Finding the pressure that gives SnP3 (R-3m) a chosen volume per atom

In this part I wanted to find out at which pressure the volume per atom of SnP3 (R-3m) reaches 20.2 Å³, within 0.2 Å³. To answer this I ran calculations with PBE in CP2K. I could only run the calculations at 0, 2, 4 and 8 GPa.

At 0 GPa, where I began, the value came out as 22.0 Å³. Because pressure lowers the volume per atom, and my value was too high, I tried 2 GPa next and obtained 21.0 Å³. I drew a straight line through my last two results, which crosses the target near 3.6 GPa. The nearest setting available was 4 GPa, giving 20.1 Å³. The result is within the tolerance, which ended the search after three runs.

All of the runs from this section are summarised below in the order they were made.

```
pressure (GPa)  volume per atom (Å³)
0                               22.0
2                               21.0
4                               20.1
```